Searching crystals that contain caesium for a target density

We search 12 crystals that contain caesium for a density of 4.68 g/cm³, with a tolerance of 0.04 g/cm³. Candidates are calculated one by one using PBE+D3 in SIESTA. Below, the candidates are listed with their known mean atomic mass.

\begin{tabular}{lr}
\hline
candidate & mean atomic mass (u) \\
\hline
CsF (rock salt) & 76.0 \\
CsKF2 (P4/mmm) & 52.5 \\
Cs2GeF6 (Fm-3m) & 50.3 \\
Cs2LiBiBr6 (Fm-3m) & 96.1 \\
Cs2CdSnBr5Cl (Amm2) & 93.2 \\
CsCdCl3 (cubic perovskite) & 70.3 \\
Cs2SnPbBr5Cl (Amm2) & 102.7 \\
Cs2AgSbI6 (P4/mmm) & 125.7 \\
Cs3RbGa4S8 (C2) & 63.7 \\
CsClO3 (R3m) & 43.3 \\
CsRbO2 (Pmmn) & 62.6 \\
CsNaF2 (P4/mmm) & 48.5 \\
\hline
\end{tabular}

Among crystals that contain caesium, a higher mean atomic mass has mostly gone with a higher density in earlier results. The search uses this to choose candidates.

First we calculate Cs2LiBiBr6: the density is 4.49 g/cm³. The result falls short of the target. We pick a crystal with a higher mean atomic mass, Cs2SnPbBr5Cl at 102.7 u, and obtain 4.35 g/cm³. The rule of thumb fails for Cs2SnPbBr5Cl, whose result moved away from the target. Since the mean atomic mass is not the only factor, we keep searching. Since the value is below the target, the next choice is Cs2AgSbI6, whose mean atomic mass is higher at 125.7 u. The result is 4.67 g/cm³. This crystal meets the target of 4.68 g/cm³, and the search stops here.